In this protocol the density of 11 crystals that contain carbon is calculated one crystal after the other with PBEsol in CP2K until one of them reaches 4.192 g/cm³ within 0.090 g/cm³. To guide the search, we use the mean atomic mass, which is known for each candidate and is shown below.

```
candidate  structure  mean atomic mass (u)
Si2SnPbC2       Imm2                 67.68
ZrGeC2          P3m1                 46.97
ScZnInC2       P-4m2                 49.84
Ti3SnC         Pm-3m                 54.86
SrGeCO          P3m1                 47.06
AgCNO            R3m                 37.47
TaMoCN          P3m1                 75.73
TiMoC           P31m                 51.94
LiInC       P6_3/mmc                 44.59
Zr6C5           C2/m                 55.22
NbSiSnC         P3m1                 62.93
```

Earlier results for crystals that contain carbon show that those with a higher mean atomic mass mostly also have a higher density, and this guides the choice of the next candidate.

The search starts with ScZnInC2, whose density is calculated to be 5.456 g/cm³. To bring the value down toward the target, a crystal with a lower mean atomic mass is chosen next: LiInC, at 44.59 u, which gives 4.947 g/cm³. Since the result lies above the target, we turn to a crystal with a lower mean atomic mass, namely AgCNO at 37.47 u. It gives 4.203 g/cm³. That agrees with the target of 4.192 g/cm³ closely enough, so this is the crystal in question, and the search stops.